Objective: find the pressure at which the minimum direct gap of AgBr (rock salt) reaches 3.185 eV within 0.010 eV. Each run is an r2SCAN calculation in Quantum ESPRESSO 7.5. Runs are available only at the following settings: 0, 1, 2 and 4 GPa.

The first run is made at 0 GPa and gives 3.044 eV. The initial run, at the outermost available setting, gave a value that is too low. One side of the range is left. 1 GPa is tried next and yields 3.120 eV. The last two results, joined by a straight line, put the target near 1.9 GPa. The run is made at 2 GPa, the closest available setting, and gives 3.190 eV. The search is terminated: the tolerance is satisfied after three runs.

The table records each run in the sequence in which it was performed.

| pressure (GPa) | minimum direct gap (eV) |
|---|---|
| 0 | 3.044 |
| 1 | 3.120 |
| 2 | 3.190 |